For Si5Ge2Sn3 (R3m), we search for the biaxial strain in the (0001) plane that brings the density to 4.544 g/cm³ within 0.010 g/cm³. Each run is a PBEsol calculation in VASP 6.6.1. For this question the available settings are -4.5, -3, -1.5 and 0 %. Intermediate values cannot be run.

The first run, at 0 %, gives 4.371 g/cm³. The result so far is too low, and stretching a crystal usually lowers its density. On that basis the search continues with −1.5 %, which returns 4.466 g/cm³.

From the last two runs, a linear estimate gives about −2.7 %. At −3 %, the nearest available setting, the result is 4.540 g/cm³. Since this is within the tolerance, we stop here.